The biaxial strain in the (0001) plane at which SiGe2Sn (P31m) reaches the strain normal to the plane I was after

For SiGe2Sn (P31m), I searched for the biaxial strain in the (0001) plane that sets its strain normal to the plane to -0.5 %, within 0.1 %, using PBEsol in VASP. The settings available to me were limited to -3, -1.5, +1.5 and +3 %.

I started at -3 % and got 1.3 %.
So far the value was too high. It is well established that a crystal that is stretched in a plane usually gets thinner across it, so the next setting to try was +1.5 %, and it gave -0.5 %.
Since this is within the tolerance, there was no need for another run.